Finding a crystal with a chosen density of states near the Fermi level among crystals of space group P6/mmm that contain boron

There are 10 crystals of space group P6/mmm that contain boron to choose from. We want one whose density of states near the Fermi level is 0.466 states/eV per atom, within 0.010 states/eV per atom, and we calculate one candidate at a time with PBE in FLEUR. A different method, PBEsol, was used to relax the structures first.

The table below gives the mean atomic mass of each candidate, which is known in advance.

```
candidate  mean atomic mass (u)
TaMo2B6                    48.6
AlB2                       16.2
YB2                        36.8
TaW2B6                     68.2
VB2                        24.2
HfB2                       66.7
NbB2                       38.2
MoB2                       39.2
NdIr3B2                   123.8
LaAg3B2                    80.7
```

For crystals of space group P6/mmm that contain boron, earlier results suggest a pattern. Where the mean atomic mass is higher, the density of states near the Fermi level is mostly higher as well. We let this guide the search. We begin with HfB2. Its density of states near the Fermi level comes out as 0.099 states/eV per atom. That is too low, so next we pick a crystal with a higher mean atomic mass: LaAg3B2, at 80.7 u. It gives 0.469 states/eV per atom. We are now within the tolerance, so this is the crystal the search was meant to find.